The Debye temperature of crystals of three elements and the search for a specified value

The question addressed is which of 15 crystals of three elements reaches a Debye temperature of 118.8 K, within 10.0 K. The Debye temperature is obtained candidate by candidate from PET-OMat-S+D3(BJ) calculations in UPET 0.3.1. Earlier calculations provide the volume per atom for every candidate, as given in the following table.

```
candidate         volume per atom (Å³)
AlIn3N4 (P-43m)                   14.2
HgZnTe2 (R3m)                     31.6
In2IBr (C2/m)                     33.7
Al5As2P3 (I-4m2)                  21.2
MgPbN2 (R-3m)                     12.4
Lu2CdS4 (spinel)                  23.7
GaAlP2 (R3m)                      20.2
TaGaC2 (P6_3mc)                   13.5
SiSn3C4 (P-43m)                   14.4
Zn4Te3S (Cm)                      25.9
Na2MgSe2 (Ibam)                   24.4
Sb2TeSe2 (C2/m)                   28.2
Au3SbS3 (R3c)                     21.4
Cd3Te2Se (P3m1)                   32.6
AlGa3Ru2 (C2)                     13.9
```

Earlier results for crystals of three elements show that those with a larger volume per atom mostly have a lower Debye temperature. This guides the choice of candidates.

1. The search begins with Al5As2P3, which gives 460.0 K.
2. As the result exceeds the target, the next candidate should have a larger volume per atom. In2IBr, at 33.7 Å³, is chosen and yields 125.5 K.

The target is met by In2IBr, whose calculated value is 125.5 K.